The question here is what pressure brings the volume per atom of CoNi4Cu5 (P-6m2) to 9.95 Å³, to within 0.04 Å³. Calculations with PBEsol in VASP 6.6.1 answer it. The runs are limited to the following settings: 0, 5, 10 and 20 GPa.

Starting point 0 GPa, result 10.82 Å³. The value so far is too high. Since pressure lowers the volume per atom, the next run goes to 10 GPa, which gives 10.33 Å³. A straight line through the last two runs reaches the target at about 17.8 GPa. The nearest available setting is 20 GPa, which gives 9.95 Å³. That meets the target of 9.95 Å³ within the tolerance. The search is finished.

Here are all the runs described above, in the order they were made.

```
pressure (GPa)  volume per atom (Å³)
0                              10.82
10                             10.33
20                              9.95
```